The question was which of 12 crystals of space group R3m that contain nitrogen had a maximum zone-centre phonon frequency without LO shift of 526.8 cm⁻¹, within 9.0 cm⁻¹. I calculated the maximum zone-centre phonon frequency without LO shift for one candidate at a time with MACE-MPA-0 in MACE 0.3.16.

The mean atomic mass of each candidate was already known and is listed below.

```
candidate   mean atomic mass (u)
Ni3Sn2IN                      79
HfW4CN4                       98
Al5P4N                        27
Ga5P4N                        49
Ga2In3AsN4                    61
Al5P3N2                       26
B5P4N                         19
ZrHf2Cr2N5                    62
HfTi4Cr2N7                    41
In5P3N2                       70
AlGa7Sb6N2                    80
In5P4N                        71
```

Earlier results for crystals of space group R3m that contain nitrogen showed that those with a higher mean atomic mass mostly had a lower maximum zone-centre phonon frequency without LO shift, so I used that to guide the choice.

My first pick was In5P3N2, with a result of 505.0 cm⁻¹.

That was too low, so I took a crystal with a lower mean atomic mass next: ZrHf2Cr2N5, with a mean atomic mass of 62 u. It gave 474.2 cm⁻¹.

The step to ZrHf2Cr2N5 led away from the target, against expectation, so the mean atomic mass did not tell the whole story. The search continued. Since the value was too low, I went for Ga5P4N, with a lower mean atomic mass of 49 u. It came out at 528.4 cm⁻¹.

With this crystal inside the tolerance, the search was complete after three runs.